I ask which of 13 crystals that contain nitrogen has an elastic constant C44 of 29.42 GPa, within 7.00 GPa, and calculate the elastic constant C44 for one candidate at a time with PBEsol in VASP.

Earlier calculations give the following values of formation energy for the candidates.

```
candidate,structure,formation energy (eV/atom)
YAl4N5,I4/m,-1.287
InN,wurtzite,-0.031
In4AsP2N,R3m,-0.016
Pd2NCl,P-4m2,0.148
TiCr3N4,Pm-3m,-0.884
Ga2InN3,I-4m2,-0.380
TiMoN,I4_1md,-0.978
Pt3N,P6_322,0.649
Mn2GaNiN,P4/mmm,-0.375
YHfN2,R-3m,-1.998
BN,zinc blende,-1.389
V2InN,P6_3/mmc,-0.746
Au4BrN,P-43m,0.567
```

The choice is guided by a trend seen earlier for crystals that contain nitrogen. Where the formation energy is higher, the elastic constant C44 is mostly lower.

Beginning with YHfN2, I get 182.39 GPa. Since the result lies above the target, I choose a candidate with a higher formation energy. It is TiMoN (-0.978 eV/atom), and the result is 91.86 GPa. A straight line through the last two results puts the target at a formation energy of about -0.274 eV/atom. Of the candidates left, Mn2GaNiN comes nearest with -0.375 eV/atom, and it gives 65.01 GPa. A linear estimate from the last two results places the target near a formation energy of 0.424 eV/atom. The closest remaining candidate is Au4BrN (0.567 eV/atom). It gives 3.35 GPa. From the last two results, a straight line points to a formation energy of about 0.169 eV/atom. I take Pd2NCl, whose formation energy of 0.148 eV/atom is the closest remaining, and get 10.70 GPa. Too low. I therefore pick In4AsP2N, whose formation energy is lower at -0.016 eV/atom, and obtain 25.51 GPa. So this is the crystal the search was meant to find.